Matching a target maximum zone-centre phonon frequency without LO shift within crystals of space group Pm-3m that contain phosphorus

Using PET-OMat-S in UPET 0.3.1, I calculate the maximum zone-centre phonon frequency without LO shift of one candidate at a time, looking among 11 crystals of space group Pm-3m that contain phosphorus for a value of 336.0 cm⁻¹ within 10.0 cm⁻¹.

The table below lists the volume per atom of every candidate, taken from earlier calculations.

```
candidate  volume per atom (Å³)
Ca3PCl3                  26.622
SrP6                     28.445
GaFe3P                   14.460
Mg3PCl3                  20.560
Mn4P                     16.996
Sr3PCl3                  31.693
YP6                      26.324
Mg3PH3                   16.022
TiTa3P4                  16.026
Ca3BiP                   31.940
Fe3NiP                   14.079
```

Among crystals of space group Pm-3m that contain phosphorus, a larger volume per atom has mostly gone with a lower maximum zone-centre phonon frequency without LO shift in earlier results. This guides which candidate I try next.

My first run is for Fe3NiP. The maximum zone-centre phonon frequency without LO shift is 580.0 cm⁻¹.

The result is above the target. Next is YP6, whose volume per atom is larger at 26.324 Å³. It gives 542.8 cm⁻¹.

Too high. I pick Ca3BiP, with a larger volume per atom of 31.940 Å³, and get 344.2 cm⁻¹.

It matches the target of 336.0 cm⁻¹, and I stop after three runs.